Among 12 crystals of three elements, a crystal with a minimum direct gap of 1.479 eV, within 0.200 eV, is sought. Calculations with WC in GPAW are carried out for one candidate after another. All calculations were performed on structures previously relaxed with LDA. The candidates are listed below together with their known mean atomic mass.

| candidate | structure | mean atomic mass (u) |
|---|---|---|
| ScTaO4 | P-4m2 | 48.3 |
| TiSi3C4 | P3m1 | 22.5 |
| ZnCd5Te6 | P3m1 | 116.1 |
| Ta3VO10 | Pm | 53.8 |
| TiGe3C4 | P3m1 | 39.2 |
| GaIn3N4 | P6_3mc | 58.8 |
| Si2N2O | Cmc2_1 | 20.0 |
| Ag3SbS3 | R3c | 77.4 |
| Li2SeO3 | Cc | 23.5 |
| Al2Ga3P5 | Cm | 41.8 |
| Mg2ZnO3 | P-3m1 | 27.0 |
| Li2SO3 | Cc | 15.7 |

A trend known from earlier results for crystals of three elements was used: a higher mean atomic mass mostly goes with a smaller minimum direct gap. The search begins with Li2SeO3, which gives 3.984 eV. With the result too high, GaIn3N4 is taken next, as its mean atomic mass of 58.8 u is higher. It gives 0.175 eV. The straight line through the two latest results indicates a mean atomic mass of about 46.7 u. Among those left, ScTaO4, at 48.3 u, is nearest. It yields 2.962 eV. A straight line through the last two results puts the target at a mean atomic mass of about 53.9 u. Of the remaining candidates, Ta3VO10 comes closest (53.8 u), and it gives 1.677 eV. The target 1.479 eV is thereby met, so this crystal was taken as the one looked for.